### Matching a desired maximum zone-centre phonon frequency without LO shift within crystals of space group P4mm

Which of 16 crystals of space group P4mm has a maximum zone-centre phonon frequency without LO shift of 717.8 cm⁻¹, within 20.0 cm⁻¹? To answer this, the maximum zone-centre phonon frequency without LO shift is calculated candidate by candidate at the PBE level using CP2K.

The volume per atom of each candidate, known from earlier calculations, is listed below.

| candidate | volume per atom (Å³) |
|---|---|
| SrTiO3 | 12.405 |
| PbTiO3 | 14.070 |
| Ca4SnBi | 34.523 |
| Ba2TiPbO6 | 15.309 |
| NiPtRu2 | 13.621 |
| ReMoO6 | 13.701 |
| BaHfFe2Si2 | 20.544 |
| Hf2Si2SeS | 17.579 |
| TiAlIrRu | 14.211 |
| TaAlCoRu | 14.057 |
| BaPd2AsP | 22.098 |
| NbAlCoRu | 14.138 |
| Ca4AlBi | 34.010 |
| NiPtSiGe | 14.311 |
| CaTiO3 | 12.583 |
| Ca2ZrTiO6 | 13.738 |

Earlier results for crystals of space group P4mm indicate that those with a larger volume per atom mostly have a lower maximum zone-centre phonon frequency without LO shift, and this trend guides the choice of candidates.

For the first candidate, Ba2TiPbO6, the calculated maximum zone-centre phonon frequency without LO shift is 684.4 cm⁻¹. Since the result lies below the target, the next candidate should have a smaller volume per atom. The choice is NiPtSiGe (14.311 Å³), giving 285.0 cm⁻¹. For NiPtSiGe, the value departed from the target rather than approaching it, which shows that the volume per atom is not the sole factor. Further candidates are considered. Since the result lies below the target, the next candidate should have a smaller volume per atom. The choice is CaTiO3 (12.583 Å³), giving 706.3 cm⁻¹. Agreement with 717.8 cm⁻¹ is achieved within the tolerance, identifying this crystal as the one sought.